# Mean nearest-neighbour distance search among crystals of space group R3m

Search among 15 crystals of space group R3m for a mean nearest-neighbour distance of 2.009 Å (tolerance 0.040 Å). Each candidate run separately, r2SCAN in the unnamed code. Mean atomic mass is available for every candidate:

| candidate | mean atomic mass (u) |
|---|---|
| AlGa3Sb3P | 79 |
| Ti3Co7Mo3 | 65 |
| AlInSbN | 69 |
| In2B2SbAsN2 | 59 |
| Si3Ge5 | 56 |
| Ga5SbAsP3 | 64 |
| Sr2ZnPt | 109 |
| BaCaTi2O6 | 37 |
| AlIn4Sb5 | 110 |
| Al3GaInN5 | 34 |
| HfTa2Nb2Si5 | 87 |
| HgZnTe2 | 130 |
| AlN | 20 |
| NaNbO3 | 33 |
| ScAl2B2N5 | 19 |

Among crystals of space group R3m, those with a higher mean atomic mass have mostly had a larger mean nearest-neighbour distance in earlier results, so the search uses mean atomic mass as a guide.

Run 1, AlInSbN: mean nearest-neighbour distance 2.156 Å. Too high, so the search moves to a lower mean atomic mass. Si3Ge5, with 56 u, gives 2.402 Å. Si3Ge5 moved the result away from the target, against the rule of thumb. Mean atomic mass does not decide alone. Search continues. Since the value lies above the target, we choose AlN for its lower mean atomic mass, 20 u. Its result is 1.890 Å. A line through the last two points gives mean atomic mass near 28 u. NaNbO3, at 33 u, is nearest. Result 2.011 Å. This is the crystal sought. Search closed.